For LaAgO3 (cubic perovskite), runs with r2SCAN in GPAW 26.7.0 were used to locate the pressure that gives a volume per atom of 12.693 Å³ ± 0.050 Å³. Calculations are available only at the following settings: 0, 5, 10 and 15 GPa.

The first run, at 0 GPa, gives 13.423 Å³.

As pressure lowers the volume per atom, and the value obtained so far was too high, the search continued with 10 GPa. The result was 12.713 Å³. The result is close enough to 12.693 Å³, so no further runs are needed. The search took two runs.